Among 10 crystals of space group Pm, the search looks for a band gap of 1.2 eV, allowing 0.2 eV. Each candidate is calculated separately with SCAN in VASP 6.6.1. Before these calculations, all structures had been relaxed with PBE.

Candidates, with their mean atomic mass as already known:

```
candidate,mean atomic mass (u)
NiPtSiGe,88.62
BeCd2HgS4,70.33
AlFe3Mo3Ge,69.37
AlIn3AsP3,67.41
PdPt2RuSi4,88.75
Si2GeN4,26.40
Ge2TeSe,87.96
La2LuAlO6,57.58
CoNiIr2Si4,76.80
ZrHfAs2P2,80.25
```

Among crystals of space group Pm, a higher mean atomic mass has mostly gone with a smaller band gap in earlier results. The search uses this as a guide. Run 1: CoNiIr2Si4, with a band gap of 0.0 eV. Too low. A crystal with a lower mean atomic mass is chosen, AlIn3AsP3 (67.41 u), and gives 1.1 eV. The crystal meets the criterion, so no further candidate is needed. Total: two runs.